**Candidates among films that contain scandium for a set surface energy**

PET-OMat-S calculations in UPET are run on 11 films that contain scandium, one at a time, until one shows a surface energy of 2.65 J/m² within 0.08 J/m².

Known mean nearest-neighbour distances from earlier calculations, one per candidate:

```
candidate         crystal structure    film  mean nearest-neighbour distance (Å)
ScPd3(111)               Cu3Au type   4.6 Å                                2.696
Y2Sc3AlN6(010)                 C2/m   9.7 Å                                2.095
Sc3AlInN5(110)                 I4mm   8.9 Å                                2.127
Sc2GeTe2Se2(010)               Imm2   8.5 Å                                2.682
ScGe(110)                      Cmcm  11.1 Å                                2.682
Sc2InN3(100)                   C2/m   9.5 Å                                2.184
Cs2KScCl6(110)                Fm-3m   7.8 Å                                2.763
Sc3AlN4(11-20)                 R-3m   6.3 Å                                2.004
ScAlAg2(110)                Heusler   6.9 Å                                2.813
ScCd3(0001)                P6_3/mmc   9.6 Å                                3.036
ScVC2(10-10)                   R-3m   4.4 Å                                1.902
```

Earlier results for films that contain scandium show that those with a larger mean nearest-neighbour distance mostly have a lower surface energy. This guides the choice.

For ScGe(110), the first candidate, the calculated surface energy is 1.49 J/m². The last result is below the target, so Sc3AlInN5(110) follows, whose mean nearest-neighbour distance of 2.127 Å is smaller. It yields 0.87 J/m². The rule of thumb fails for Sc3AlInN5(110), whose result is further from the target. Since the mean nearest-neighbour distance does not tell the whole story, the search continues. Since the value falls short of the target, we pick ScVC2(10-10), with a smaller mean nearest-neighbour distance of 1.902 Å. Its result is 2.66 J/m². This is the crystal the search was looking for. It took three runs.